The question is which thickness of a film with (10-10) faces brings the mean nearest-neighbour distance of Al3Cu2 (P-3m1) to 2.4905 Å, within 0.0010 Å. Each run uses MACE-MPA-0 in MACE. Available settings for runs: 3.6, 7.2, 10.8 and 14.4 Å, and none in between.

The search starts at 10.8 Å and gets 2.4647 Å.

One run cannot tell which way raises the value. A run at 3.6 Å gives 2.4910 Å. This is within tolerance of the target, 2.4905 Å, and the search ends after two runs.